Using VASP with SCAN, I looked for the pressure at which the minimum direct gap of LuAl2BiO6 (P4/mmm) came to 3.433 eV, allowing a deviation of 0.010 eV. I used structures that had been relaxed beforehand with PBE. I was limited to runs at 0, 2.5, 5, 7.5 and 10 GPa, so no intermediate settings were tried.

The first run, at 2.5 GPa, gave 3.312 eV. Too low, and one point was not enough to know the direction. A second run at 5 GPa gave 3.373 eV.

A linear estimate from the previous two points gave about 7.5 GPa. I ran the nearest available setting, 7.5 GPa, which gave 3.432 eV. That matched the target of 3.433 eV within the tolerance, so I stopped.